Which pressure gives PdS (P4_2/m) a mean nearest-neighbour distance of 2.307 Å? A deviation of up to 0.003 Å is accepted. The mean nearest-neighbour distance is calculated with PBEsol in Quantum ESPRESSO 7.5. The choice of setting is limited to 0, 3, 6 and 12 GPa.

We start at 0 GPa and get 2.318 Å. So far the result is too high. We know that pressure usually brings the atoms closer together. That points to 6 GPa, which gives 2.291 Å.

A straight line through the last two runs reaches the target near 2.4 GPa. The nearest available setting is 3 GPa, which gives 2.305 Å. Close enough to the target of 2.307 Å. The search ends after three runs.